**Which of the crystals that contain iodine meets the Young's modulus requirement**

We look for a crystal with a Young's modulus of 31.3 GPa, within 1.0 GPa, among 10 crystals that contain iodine. Candidates are calculated one at a time with PET-OMat-S+D3(BJ), using UPET 0.3.1. Earlier calculations give the formation energy of each candidate, as listed below.

| candidate | formation energy (eV/atom) |
|---|---|
| Cd2AsI (R3m) | −0.27 |
| Sb2SeSI2 (Pmc2_1) | −0.51 |
| Zn4P2IBr (P3m1) | −0.38 |
| LiAlI4 (I4_1md) | −1.04 |
| Be2BiI (P3m1) | 0.28 |
| Be2AsI (P3m1) | −0.15 |
| Be2SbI (P3m1) | 0.10 |
| K4SnI6 (Pbam) | −1.48 |
| Be2PI (P3m1) | −0.25 |
| Ba2PI (R-3m) | −1.57 |

For crystals that contain iodine, earlier results indicate that the Young's modulus is mostly higher where the formation energy is higher. The choice of candidates follows this trend.

First, Be2AsI is calculated, giving 49.0 GPa. Since the value is too high, the next choice is LiAlI4, with a lower formation energy of −1.04 eV/atom. The result is 12.6 GPa. A linear estimate from the last two results places the target near a formation energy of −0.58 eV/atom. The closest remaining candidate is Sb2SeSI2 (−0.51 eV/atom), which gives 29.6 GPa. A straight line through the last two results puts the target at a formation energy of about −0.46 eV/atom. Of the candidates left, Zn4P2IBr comes nearest, at −0.38 eV/atom, and it gives 31.5 GPa. The result lies within the tolerance, which makes this the crystal the search set out to find.